Finding a crystal among crystals that contain scandium that has the wanted volume per atom

Which of these 9 crystals that contain scandium has a volume per atom of 13.185 Å³, within 0.300 Å³? The volume per atom is calculated with MACE-MPA-0 in MACE, one candidate at a time. The candidates and their known values of mean atomic mass are listed below.

| candidate | structure | mean atomic mass (u) |
|---|---|---|
| LuSc2TiO6 | R32 | 40.9 |
| LaYSc2O6 | Fm-3m | 41.4 |
| LuSc5Ta2O14 | C2 | 44.8 |
| Sc2BiIO4 | P4/mmm | 61.2 |
| LuScAl2O6 | P2_1/c | 37.0 |
| Sc5Pb3 | P6_3/mcm | 105.8 |
| YScB4 | Pmmm | 29.5 |
| LaLu2ScO6 | P3m1 | 63.0 |
| La3ScO6 | Amm2 | 55.8 |

Since earlier results for crystals that contain scandium show a higher mean atomic mass mostly going with a larger volume per atom, the search follows that pattern when choosing candidates. A first calculation for La3ScO6 gives a volume per atom of 15.966 Å³. That is too high, so next comes a crystal with a lower mean atomic mass: LaYSc2O6, at 41.4 u. It gives 13.243 Å³. This crystal is the one we were after, and the search ends.